**Which of the crystals of space group Cmmm has the wanted linear thermal expansion coefficient at 300 K**

Among 11 crystals of space group Cmmm, a crystal with a linear thermal expansion coefficient at 300 K of 7.75 ×10⁻⁶/K, within 0.10 ×10⁻⁶/K, is sought. Each linear thermal expansion coefficient at 300 K comes from a PBEsol calculation in Quantum ESPRESSO 7.5, done one candidate after another. For the candidates, earlier calculations provide the bulk modulus listed here.

```
candidate	bulk modulus (GPa)
Si2GeSnO8	250
Si3GeO8	277
Si2SnPbO8	224
VAl	154
Si3SnO8	261
Al4RuOs	188
TaMo	245
VMo	242
TaAl	167
NbAl	155
WMo	304
```

In earlier results for crystals of space group Cmmm, crystals with a higher bulk modulus mostly show a smaller linear thermal expansion coefficient at 300 K, and the candidates are chosen accordingly.

1. Starting with Si2GeSnO8, the linear thermal expansion coefficient at 300 K comes out as 4.86 ×10⁻⁶/K.
2. Since the result is too low, NbAl is chosen for its lower bulk modulus (155 GPa). It gives 7.74 ×10⁻⁶/K.

This meets the target: NbAl gives 7.74 ×10⁻⁶/K, after two runs.